The question here is at which strain along [11-20] under uniaxial stress the uniaxial stress of SiSn (P-3m1) reaches −1.0 GPa, within 0.2 GPa. I answered it with PBEsol calculations in VASP. The calculations can only be done at -2, -1, +1 and +2 %.

The search begins at +2 %. Here the result is 1.8 GPa. So far the result is too high. Since more stretching needs more tensile stress, the next setting should be −1 %. The run with −1 % gives −1.0 GPa. This is within the tolerance. The search is complete.